Which of 13 tantalum-doped crystals that contain germanium has a change in volume per atom of 0.61 %, within 0.10 %? The change in volume per atom is calculated for one candidate at a time, with PBEsol in the unnamed plane-wave code.

Known distances to the site's neighbours from earlier calculations, listed by candidate:

| candidate | crystal structure | defect | mean distance to neighbours (Å) |
|---|---|---|---|
| Hf2Ge | I4/mcm | Ta-doped, cell of 24 atoms | 3.1539 |
| Hf5Ge3 | P6_3/mcm | Ta-doped, cell of 32 atoms | 3.1597 |
| ZrHfSiGeO8 | I-4 | Ta-doped, cell of 48 atoms | 2.1610 |
| GeO2 | P4_2/mnm | Ta-doped, cell of 48 atoms | 1.9770 |
| CaTiGeO5 | C2/c | Ta-doped, cell of 32 atoms | 1.9830 |
| ThGeO4 | I4_1/amd | Ta-doped, cell of 36 atoms | 2.2232 |
| Hf4Co7Ge6 | Im-3m | Ta-doped, cell of 34 atoms | 2.7315 |
| Ge2SnO6 | C2 | Ta-doped, cell of 36 atoms | 1.8489 |
| Hf2SiGeTe2 | P-4m2 | Ta-doped, cell of 24 atoms | 2.7911 |
| Ge | diamond | Ta-doped, cell of 32 atoms | 2.5180 |
| Zr5Ge3 | P6_3/mcm | Ta-doped, cell of 32 atoms | 3.1938 |
| Hf2SiGeO8 | I-4m2 | Ta-doped, cell of 48 atoms | 1.8757 |
| CdGeP2 | I-42d | Ta-doped, cell of 32 atoms | 2.3812 |

The search relies on earlier results for tantalum-doped crystals that contain germanium. In these, the change in volume per atom is mostly smaller where the distance to the site's neighbours is larger. Ta-doped Hf2Ge is calculated first. It gives -0.98 %. The value is too low, so the search moves to a smaller distance to the site's neighbours. Ta-doped Hf4Co7Ge6 has 2.7315 Å, and its result is -0.57 %. That is too low. Next comes a crystal with a smaller distance to the site's neighbours: Ta-doped Ge, at 2.5180 Å. It gives 0.93 %. No crystal found. Expected distance to the site's neighbours: between 2.5180 Å and 2.7315 Å, going by the results and the rule used to guide the search. No candidate left to try lies in that interval. Best result was Ta-doped Ge, with 0.93 %.